Finding the share of Ta replaced by Nb at which TaS2 (P6_3/mmc) reaches a wanted volume per atom

At which share of Ta replaced by Nb does the volume per atom of TaS2 (P6_3/mmc) reach 19.25 Å³, within 0.01 Å³? We answer this with r2SCAN+D3(BJ) calculations in VASP. Runs can be performed at 0, 25, 50, 75 and 100 %, but not at any intermediate setting.

Our first run is at 100 % and gives 19.09 Å³.

Starting from an extreme setting, the first result came out too low. This leaves the settings on one side only, and the next run, with 50 %, yields 19.20 Å³.

The last two runs suggest, on a straight line, a setting of about 27 %. We use 25 % and get 19.22 Å³.

Going further in the same direction, to 0 %, yields 19.25 Å³.

The result falls within the tolerance, and no further runs are needed.